The question here is which strain along [11-20] under uniaxial stress sets the volume per atom of YNi4B (P6/mmm) to 11.911 Å³, within 0.010 Å³, and we answer it with PET-OMAD-S calculations in UPET 0.3.1. The available settings are -1.5, 0, +1.5 and +3 %, and no others.

At 0 %, the first run yields 11.979 Å³. The value so far is too high. Since stretching a crystal usually gives it more volume, the next run moves to -1.5 %, which gives 11.914 Å³. The value falls within the tolerance, and the search concludes here.